Searching crystals of space group I4/mmm for a given density

Which of these 9 crystals of space group I4/mmm has a density of 11.0 g/cm³, within 0.3 g/cm³? We'll check them one by one, using PBEsol in the unnamed code.

What we know going in is the mean atomic mass of every candidate:

```
candidate   mean atomic mass (u)
Fe4Pt                      83.69
CsAgO                      85.59
ZrTa2Nb2N5                 70.90
CaCu2S2                    46.26
Zr2Pb3S7                   85.71
NiCu3                      62.33
CuPt3                     162.20
Lu3InN4                    86.97
NbAl3                      43.46
```

Earlier results on crystals of space group I4/mmm tell us something. Mean atomic masses and densities mostly rise together there. A higher mean atomic mass points to a higher density. That guides the search. The first run is NbAl3, and it gives 4.6 g/cm³. Below target. Next is Lu3InN4, whose mean atomic mass is higher, at 86.97 u. We get 11.1 g/cm³. That matches 11.0 g/cm³. This is the one. It took two runs.